Which of 12 crystals of four elements had a maximum zone-centre phonon frequency without LO shift of 752 cm⁻¹, within 30 cm⁻¹? The maximum zone-centre phonon frequency without LO shift was calculated for one candidate at a time with SevenNet-l3i5 in SevenNet 0.13.0. Below are the candidates together with their volume per atom, as found in earlier calculations.

| candidate | structure | volume per atom (Å³) |
|---|---|---|
| NaBiTeO | P4/nmm | 22.893 |
| Cs2HfI3Br3 | R3m | 43.823 |
| TiZn2SiO6 | P4/mmm | 10.011 |
| SiGe2PbO8 | Pmmm | 10.547 |
| BaSrHf2O6 | Imm2 | 14.407 |
| CrCoNi2B4 | Pm | 8.210 |
| HfTi3TaN5 | R3m | 10.282 |
| Co2Pd2Si3Ge | Pm | 13.761 |
| MnCoNiPb | F-43m | 14.342 |
| Y2ScAlO6 | P4/mmm | 11.665 |
| Ta2WCN2 | P3m1 | 10.794 |
| Sr3Zr2HfO9 | P4/mmm | 14.592 |

For crystals of four elements, earlier results suggested that a larger volume per atom usually meant a lower maximum zone-centre phonon frequency without LO shift, so the search followed that lead.

First came NaBiTeO, and its maximum zone-centre phonon frequency without LO shift turned out to be 398 cm⁻¹. With the result too low, the next pick was TiZn2SiO6, whose volume per atom was smaller at 10.011 Å³. It gave 956 cm⁻¹. A straight line through the last two results put the target at a volume per atom of about 14.721 Å³. Of the remaining candidates, Sr3Zr2HfO9 came nearest, with 14.592 Å³, and it gave 749 cm⁻¹. That was close enough to 752 cm⁻¹, so this crystal was the one the search had been looking for. It took three runs.